Calculations with PBEsol in VASP, one candidate at a time, are used to find which of 10 bismuth vacancies in crystals that contain selenium has a defect formation energy of 2.58 eV, within 0.10 eV. The table below lists the outward shift of the neighbours for each candidate, taken from earlier calculations.

\begin{tabular}{lrrr}
\hline
candidate & crystal structure & defect & mean outward shift of neighbours (Å) \\
\hline
Bi4P2Te5Se & P3m1 & Bi vacancy (site 1 of 4), cell of 35 atoms & -0.03 \\
ScBiTe2Se & – & Bi vacancy, sheet, cell of 19 atoms & 0.01 \\
Bi2SeO2 & I4/mmm & Bi vacancy, cell of 24 atoms & 0.15 \\
NaBiSeS & R3m & Bi vacancy, cell of 27 atoms & 0.17 \\
Na3BiSe4 & I-43m & Bi vacancy, cell of 31 atoms & -0.82 \\
TlBiTeSe & R3m & Bi vacancy, cell of 27 atoms & 0.12 \\
BiSbTe2Se & – & Bi vacancy, sheet, cell of 19 atoms & 0.21 \\
Bi2Sb2Te5Se & – & Bi vacancy, sheet, cell of 19 atoms & -0.02 \\
InBiSe3 & – & Bi vacancy, sheet, cell of 19 atoms & 0.43 \\
BiSbSe3 & – & Bi vacancy, sheet, cell of 34 atoms & 0.01 \\
\hline
\end{tabular}

For bismuth vacancies in crystals that contain selenium, earlier results suggest that the defect formation energy tends to be higher when the outward shift of the neighbours is larger. We let this guide the search.

1. The first candidate is the Bi vacancy in Bi4P2Te5Se, and its defect formation energy comes out as 1.54 eV.
2. The value falls short, which points to a crystal with a larger outward shift of the neighbours. For the Bi vacancy in BiSbTe2Se (outward shift of the neighbours 0.21 Å) the calculation yields 2.12 eV.
3. The linear estimate from the last two results is an outward shift of the neighbours of about 0.40 Å. We take the Bi vacancy in InBiSe3, whose outward shift of the neighbours of 0.43 Å is nearest, and obtain 2.60 eV.

This crystal meets the requirement, and we stop here after three runs.